Finding the biaxial strain in the (110) plane that gives MnFeNi9Pt (P4mm) a chosen maximum atomic spin moment

This section asks what biaxial strain in the (110) plane brings the maximum atomic spin moment of MnFeNi9Pt (P4mm) to 3.05 μB. A tolerance of 0.01 μB applies, and the calculations use PBE in SIESTA. The atomic positions and cell shapes had been optimised with PBEsol in advance. The accessible settings are limited to -2.4, -1.6, -0.8 and 0 %.

The initial run is made at 0 % and gives 3.12 μB. The opening run, at an outermost setting, returned a value above the target. All remaining candidates lie on one side of it. The search continues with -0.8 %, which gives 3.09 μB.

A straight line through the last two runs reaches the target at about -1.87 %. The nearest available setting is -1.6 %, which gives 3.05 μB. The target is reached at -1.6 %, where the value is 3.05 μB. Altogether three runs were made.

The table below lists all runs described above. They appear in the order in which they were made.

| strain (%) | max. spin moment of an atom (μB) |
|---|---|
| 0 | 3.12 |
| -0.8 | 3.09 |
| -1.6 | 3.05 |